Finding the thickness of a film with (11-20) faces at which NbN (NiAs type) reaches a target mean nearest-neighbour distance

Find the thickness of a film with (11-20) faces at which NbN (NiAs type) has a mean nearest-neighbour distance of 2.111 Å, within 0.004 Å. The runs use PET-MAD-S 1.6 in UPET. The search is restricted to 4.5, 6, 7.5 and 9 Å, since no other settings can be run.

At 7.5 Å, the first run gives 2.131 Å.

Too high. A single run does not tell the direction, so we try 4.5 Å as well and get 2.066 Å.

Between 4.5 Å and 7.5 Å the result crosses the target, so the next setting is 6 Å. It gives 2.111 Å.

This lies within the tolerance, so the search ends after three runs.